## Search over share of N replaced by C for a wanted lattice parameter a of TaWN2 (Pmm2)

For TaWN2 (Pmm2), the share of N replaced by C was sought at which the lattice parameter a equalled 2.8539 Å to within 0.0004 Å. The runs used PET-MAD-S 1.6 in UPET. The workflow allowed runs at 0, 25, 50, 75 and 100 % and at no other settings.

At 100 %, the first run gave 2.8648 Å. A value that was too high came from the first run, which had used the setting at the end of the range. The search therefore continued with 50 % on the only side left, and this run gave 2.8587 Å. From the last two runs, a linear estimate placed the target near 11 %. The nearest available setting, 0 %, gave 2.8529 Å.

Since the target fell between the values at 0 % and 50 %, 25 % was chosen next. It gave 2.8538 Å. This was within the tolerance of the target, and the search ended after four runs. Interpolating between the runs, exactly 2.8539 Å would have been reached at about 25.5 %.